The question is at which pressure the effective electron mass of H3C4S2NO (P-1) reaches 1.013 mₑ, within 0.010 mₑ. I answered it with HISS calculations in the unnamed plane-wave code. The crystal structures were relaxed beforehand with HSE06+D3, not with the method used for these values. The settings available are 0, 0.5, 1 and 1.5 GPa. No other values can be run.

I started at 0 GPa, which gives 1.099 mₑ.
Too high on the first try, and that try was already at one end of the range. So the remaining candidates all lie on one side, and the next run uses 0.5 GPa, giving 1.009 mₑ.
The result is within the tolerance around the target, which ends the search after two runs.